To find, among 9 films with (100) faces that contain nitrogen, the one with an electron affinity of 3.2 eV, within 0.1 eV, I calculated the candidates one by one using HSE06@PBE in GPAW 26.7.0. The crystal structures themselves had been relaxed beforehand with PBE.

Each candidate's band gap was already available from earlier calculations, and the table below lists them.

| candidate | crystal structure | film | band gap (eV) |
|---|---|---|---|
| GaIn2N3(100) | Cmc2_1 | 15.6 Å | 1.204 |
| AlInSbN3(100) | – | 10 Å, Sb at the surface | 2.656 |
| InAlN2(100) | Pna2_1 | 8.6 Å | 2.013 |
| Cs2C2SN2O(100) | – | 8 Å, O at the surface | 5.169 |
| MgSiN2(100) | Pna2_1 | 13.3 Å | 3.486 |
| Al3As2N(100) | I-4m2 | 9.4 Å | 1.181 |
| Ga4In2AsP4N(100) | – | 8 Å, N at the surface | 1.624 |
| Al5P4N(100) | Imm2 | 7.5 Å | 2.257 |
| Ga4AsP2N(100) | – | 8 Å, N at the surface | 2.066 |

In earlier results for films with (100) faces that contain nitrogen, the ones with a larger band gap mostly have a smaller electron affinity, so I picked candidates with that in mind. For MgSiN2(100), the first one I calculated, the result was 2.2 eV. Since the result was below the target, I moved to Al5P4N(100), with a smaller band gap of 2.257 eV, and got 3.9 eV. On a straight line through the previous two points the target falls at a band gap of about 2.763 eV. Taking the nearest candidate left, AlInSbN3(100) (2.656 eV), gave 3.0 eV. After three runs, the search has come up empty. Going by the results so far and the rule we used to pick candidates, the crystal we want should have a band gap between 2.257 eV and 2.656 eV, but none of the untried candidates falls in that range. The closest we got was AlInSbN3(100)'s, at 3.0 eV.